**Picking out a crystal with the right band gap from crystals of space group Cc**

Here we search among 14 crystals of space group Cc for a band gap of 1.04 eV. A result within 0.09 eV counts as a match. We calculate the candidates one after another with PBE in GPAW. The atomic positions and cell shapes come from an earlier relaxation with PBEsol. To guide the search, we can use the mean atomic mass, which is known for all candidates. Here it is:

| candidate | mean atomic mass (u) |
|---|---|
| InAuS3 | 81.59 |
| Al2GaP3 | 36.10 |
| InAgSeS | 83.43 |
| Li3TaTe2Se2 | 76.86 |
| ScBiO3 | 60.39 |
| MgSiS3 | 29.71 |
| LiAsSe2 | 59.95 |
| BaSeO | 77.43 |
| AlAgSeS | 61.47 |
| Al2GaSb3 | 81.49 |
| Al2GaAs3 | 58.08 |
| ZnP2O6 | 24.81 |
| GaBTeO2 | 48.03 |
| AlInAsP | 61.92 |

Earlier results for crystals of space group Cc show that those with a higher mean atomic mass mostly have a smaller band gap. We can use this to guide our choice among the candidates. First we take MgSiS3, for which the band gap is 2.82 eV. Since the value exceeds the target, the next candidate should have a higher mean atomic mass. The calculation for LiAsSe2, whose mean atomic mass is 59.95 u, gives 0.49 eV. From a straight line through the two most recent results, we aim for a mean atomic mass of about 52.81 u. The nearest candidate left is GaBTeO2, at 48.03 u, and the calculation gives 1.03 eV. That is within the tolerance, which means we have found the crystal we wanted.